To find the biaxial strain in the (0001) plane at which GaBP2 (P3m1) has a volume per atom of 16.478 Å³, within 0.040 Å³, a series of PBEsol+D3 calculations was run in GPAW 26.7.0. Only the settings 0, +1, +2 and +3 % were available for the runs.

The first run, at 0 %, gives 15.639 Å³.

At this point the result is too low. It is known that stretching a crystal usually gives it more volume. This points the search toward +1 %, where the value is 15.908 Å³.

According to a straight line through the previous two runs, the target lies at about +3.1 %. At +3 %, the setting closest to this, the calculation gives 16.457 Å³.

The result lies within the tolerance, and the search is complete after three runs.